I ask at which biaxial strain in the (001) plane the volume per atom of Al2CuRu (Amm2) reaches 13.24 Å³, within 0.01 Å³, and answer this with PET-OMat-S calculations in UPET 0.3.1. The settings available to me were -3, -2, -1 and 0 %, and I have no results in between.

The initial run at 0 % gives a value of 13.45 Å³. At this point my result was too high. It is known that stretching a crystal usually gives it more volume, so the next setting I chose was -2 %, and it yielded 13.24 Å³. This matches the target of 13.24 Å³ within the tolerance, so I stopped the search after two runs.